One candidate at a time, the Debye temperature of 11 crystals of four elements is calculated with PET-OMat-S in UPET 0.3.1 until one comes to 289.14 K within 10.00 K. Earlier calculations supply the volume per atom for the candidates, tabulated here.

| candidate | structure | volume per atom (Å³) |
|---|---|---|
| CrAlInCu | P4mm | 15.4 |
| Mg2Cu2SnSb | Pmn2_1 | 20.1 |
| Mn3Fe6SiGe2 | Immm | 11.3 |
| NiPt4Mo2Si5 | Pm | 14.9 |
| Ti4WCN4 | P3m1 | 10.1 |
| Zn3Ge3B2C2 | P-6m2 | 13.3 |
| Cd12TeSe2S9 | P31m | 27.5 |
| Mg2Cd2TeSe3 | Cm | 30.0 |
| AlGa2Sb2P | I-4m2 | 26.9 |
| Ca6SnBiN2 | Fm-3m | 23.6 |
| Sr2TaGaO6 | Fm-3m | 12.7 |

Earlier results suggest that, within crystals of four elements, the Debye temperature is mostly lower where the volume per atom is larger. This informs the next choice.

A first calculation, for CrAlInCu, gives 351.46 K.

Above target. Next is Mg2Cu2SnSb, whose volume per atom is larger, at 20.1 Å³. It returns 295.20 K.

The result is close enough to the target, and the search among crystals stops here.